## Matching a wanted volume per atom within crystals of space group R-3

The volume per atom should be 11.0 Å³, within 0.1 Å³. Candidates: 10 crystals of space group R-3, calculated in turn with MACE-MPA-0 in MACE. The mean atomic mass is already known for every candidate:

```json
[
  {"candidate": "FeNiC2O6", "mean atomic mass (u)": 23.46},
  {"candidate": "Li2TaAsO6", "mean atomic mass (u)": 36.57},
  {"candidate": "BaSnB2O6", "mean atomic mass (u)": 37.37},
  {"candidate": "ZnPbCl6", "mean atomic mass (u)": 60.66},
  {"candidate": "ScGaBi2O6", "mean atomic mass (u)": 62.86},
  {"candidate": "LiMnF3", "mean atomic mass (u)": 23.77},
  {"candidate": "Na2TaNbO6", "mean atomic mass (u)": 41.58},
  {"candidate": "CaSnB2O6", "mean atomic mass (u)": 27.64},
  {"candidate": "Mg6TeSeO12", "mean atomic mass (u)": 27.22},
  {"candidate": "SrSnB2O6", "mean atomic mass (u)": 32.39}
]
```

Earlier results for crystals of space group R-3 show that those with a higher mean atomic mass mostly have a larger volume per atom. This guides the choice of the next candidate.

Run 1, ZnPbCl6: 26.2 Å³. Too high. FeNiC2O6, whose mean atomic mass is 23.46 u, is lower in mean atomic mass and gives 9.7 Å³. A linear estimate puts the target at a mean atomic mass of about 26.39 u. Mg6TeSeO12 comes nearest with 27.22 u and yields 11.0 Å³. This crystal meets the target within the tolerance. The search stops here.